The target is a density of 9.552 g/cm³ for HfTiCN (R3m), within 0.010 g/cm³. I varied the strain along [0001] under uniaxial stress and calculated each setting with r2SCAN in the unnamed code. The settings available to me are -1.5, 0, +1.5 and +3 %, and nothing in between.

At +1.5 %, the first result is 9.464 g/cm³. Right now the value is too low. Since stretching a crystal usually lowers its density, I moved to 0 %. The value there is 9.548 g/cm³. This is close enough to 9.552 g/cm³. The search ends after two runs.